## A search of crystals that contain sulfur for a prescribed band gap

For 14 crystals that contain sulfur, the band gap is not yet known. The crystal that reaches 0.474 eV, within 0.070 eV, is located by calculating the candidates successively with PBEsol in Quantum ESPRESSO 7.5.

Listed below is the formation energy of each candidate, as found in earlier calculations.

| candidate | formation energy (eV/atom) |
|---|---|
| CaZn2SeS2 (Imm2) | −1.0761 |
| Cs4Au6S5 (P31m) | −0.6436 |
| CsRbS3 (Cmc2_1) | −0.8700 |
| ZnGa4As4S (R3m) | −0.3928 |
| Ba2Na2CS (P-6m2) | −0.1245 |
| Ba3Sc2S6 (I4/mmm) | −2.0913 |
| Cd5Se2S3 (I-4m2) | −0.5949 |
| SrPb3S4 (Pm-3m) | −0.9893 |
| Hg7SeS6 (Imm2) | −0.1800 |
| NaNbS3 (R3c) | −0.9279 |
| Re3Sb2S3 (P-62m) | 0.3236 |
| CaZrHg2S4 (Pc) | −1.0517 |
| TaNbS5 (Pmm2) | −0.6720 |
| AlPb2PS6 (Fm-3m) | −0.2449 |

Among crystals that contain sulfur, a higher formation energy has generally gone together with a smaller band gap in earlier results, and the search makes use of this.

The first calculation concerns Hg7SeS6, and the result is 0.000 eV. Being too low, this result points to a crystal with a lower formation energy. The choice falls on Cd5Se2S3 (−0.5949 eV/atom), which yields 0.681 eV. The last two results, joined by a straight line, suggest a formation energy of about −0.4688 eV/atom. Among the candidates not yet calculated, ZnGa4As4S (−0.3928 eV/atom) is closest. It gives 0.501 eV. This crystal is the one sought, and the search concludes after three runs.